The question is which of 11 crystals with the wurtzite structure has a band gap of 4.712 eV, within 0.100 eV. The band gap is calculated for one candidate at a time with rSCAN in GPAW 26.7.0. Structures used here come from an earlier relaxation with PBE. The table below lists the mean atomic mass, already known, for each candidate.

\begin{tabular}{lr}
\hline
candidate & mean atomic mass (u) \\
\hline
ZnS & 48.7 \\
ZnTe & 96.5 \\
BeTe & 68.3 \\
BN & 12.4 \\
AlN & 20.5 \\
InN & 64.4 \\
GaN & 41.9 \\
GaP & 50.3 \\
CdS & 72.2 \\
ZnSe & 72.2 \\
ZnO & 40.7 \\
\hline
\end{tabular}

For crystals with the wurtzite structure, earlier results point to a link: a higher mean atomic mass usually comes with a smaller band gap. The search uses this as a guide.

1. Starting with ZnO, the calculation gives 1.168 eV.
2. Since the result is below the target, the next candidate has a lower mean atomic mass. The choice is BN (12.4 u), which gives 5.770 eV.
3. The last two results, joined by a straight line, point to a mean atomic mass near 18.9 u. Next is AlN, whose mean atomic mass of 20.5 u is closest, and it gives 4.758 eV.

This crystal is the one the search was looking for, found after three runs.